The following question is considered: at which biaxial strain in the (0001) plane is a band gap of 4.141 eV obtained for KSrCO3F (P-6m2), within 0.010 eV? It is answered by calculations with WC in GPAW. The geometries had been obtained in advance by relaxation with PBE. The settings open to calculation are restricted to -2, -1, 0, +1 and +2 %.

At 0 %, the first run yields 4.211 eV. The value obtained is too high. To establish which way to go, a further run is carried out at -1 %, which yields 4.250 eV. From a straight line through the two most recent results, the target is expected at about +1.8 %. At +2 %, the closest setting available, 4.117 eV is obtained. A straight line drawn through the last two points meets the target at about +1.5 %. The next run is carried out at the nearest available setting, +1 %, with the result 4.166 eV. No setting meets the tolerance. The settings +1 % and +2 % are neighbours, and their results enclose the target of 4.141 eV without either coming close enough. Of the two, +2 % comes closest, giving 4.117 eV. Interpolating linearly between them, the target would be reached at about +1.5 %.